This entry records a search among 11 crystals of space group Cmcm for one with a density of 2.70 g/cm³, to within 0.40 g/cm³. Candidates are calculated one after another using PBE in VASP. The candidates and their known values of the mean atomic mass are listed below.

```
candidate  mean atomic mass (u)
GaH                          35
BaS                          85
BaMo                        117
K                            39
Si2Bi                        88
BaSi                         83
HfW                         181
BN                           12
GeN                          43
Hf                          178
Sn3Se2S                      91
```

For crystals of space group Cmcm, previous results indicate that the density is mostly higher when the mean atomic mass is higher. This is used to order the candidates.

1. First, GeN was calculated, giving 6.22 g/cm³.
2. The result exceeds the target. The next candidate is therefore BN, whose mean atomic mass is lower at 12 u. Its result was 2.78 g/cm³.

The result matches the target of 2.70 g/cm³, so this is the crystal that was looked for. The search took two runs.